Finding the biaxial strain in the (001) plane that gives Mn2Zn2SbAs (P4mm) a chosen density

For Mn2Zn2SbAs (P4mm) I look for the biaxial strain in the (001) plane at which the density comes to 7.63 g/cm³, within 0.01 g/cm³, using PBEsol calculations in VASP. I can only run the calculation at 0, +0.8, +1.6 and +2.4 %, so I will restrict the search to these settings.

At 0 % I obtain 7.80 g/cm³. So far the result is too high, and I know that stretching a crystal usually lowers its density. That points me to +1.6 %. It gives 7.63 g/cm³. That meets the target 7.63 g/cm³ within the tolerance, and I stop.